### Biaxial strain in its plane and the ionisation energy of PbO (single layer)

This section asks one question. What biaxial strain in its plane gives PbO (single layer) an ionisation energy of 4.94 eV, within 0.01 eV? Runs with LDA in ABINIT 10.8.3 settle it. The available settings are -2, -1, 0, +1 and +2 %. No others can be used.

At 0 %, the first run yields 5.00 eV.

This is too high. One run does not show which way to go. So a second run is made at +1 %. It gives 4.94 eV.

The result lies within the tolerance. No further runs are needed.